A search was made among 11 films with (110) faces that contain antimony for a surface energy of 1.87 J/m², within 0.05 J/m², with each candidate calculated in turn using r2SCAN in VASP 6.6.1.

Values of the mean nearest-neighbour distance for each candidate were available from earlier calculations and are listed in the following table.

```
candidate,crystal structure,film,mean nearest-neighbour distance (Å)
MgCuSb(110),half-Heusler,6.5 Å,2.6027
InSb(110),zinc blende,6.9 Å,2.8354
ScNiSb(110),half-Heusler,10.7 Å,2.5518
YPtSb(110),half-Heusler,13.8 Å,2.7837
NbFeSb(110),half-Heusler,4.2 Å,2.3269
GaSb(110),zinc blende,13.0 Å,2.6451
TiCoSb(110),half-Heusler,12.5 Å,2.4477
BSb(110),zinc blende,5.5 Å,2.2497
ZrCoSb(110),half-Heusler,6.5 Å,2.5334
RhSb3(110),Im-3,16.3 Å,2.5956
SbO2(110),C2/c,10.1 Å,1.9724
```

For films with (110) faces that contain antimony, previous results indicated that the mean nearest-neighbour distance and the surface energy mostly moved in opposite directions, those with a larger mean nearest-neighbour distance having a lower surface energy. This informed the selection. The search began with NbFeSb(110), which gave a surface energy of 1.98 J/m². As the value exceeded the target, the next candidate was TiCoSb(110), whose mean nearest-neighbour distance was larger at 2.4477 Å. The result was 1.91 J/m². With this result the search was complete, as the crystal met the target.